**Finding the biaxial strain in the (0001) plane that gives CaHgSO (P6_3mc) a chosen strain normal to the plane**

The strain normal to the plane of CaHgSO (P6_3mc) is to be brought to -1.484 %, within 0.100 %, by choosing the biaxial strain in the (0001) plane. r2SCAN calculations in the unnamed plane-wave code are used. Runs can be made at -1.6, -0.8, +0.8 and +1.6 % only.

The search starts at -0.8 %. This gives 0.751 %. The result so far was too high. Since a crystal that is stretched in a plane usually gets thinner across it, the next run used +1.6 %. It gave -1.446 %. The result lies within the tolerance. No further runs were needed.